**Worked example: the biaxial strain in the (11-20) plane at which CuRh2N2Cl2 (R3m) reaches a given density**

At what biaxial strain in the (11-20) plane does the density of CuRh2N2Cl2 (R3m) reach 6.23 g/cm³, to within 0.01 g/cm³? We answer this with calculations using PBEsol in VASP 6.6.1. The settings at which a run can be made are 0, +0.75, +1.5 and +2.25 %, and none besides.

At 0 % the calculation gives 6.38 g/cm³. It is known that stretching a crystal usually lowers its density. With the present result too high, that points us towards +0.75 %, and the calculation there gives 6.33 g/cm³. A linear estimate from the last two runs puts the target at roughly +2.25 %. The nearest setting we can use is +2.25 %, and there the result is 6.23 g/cm³. This lies within the tolerance, so we are finished after three runs.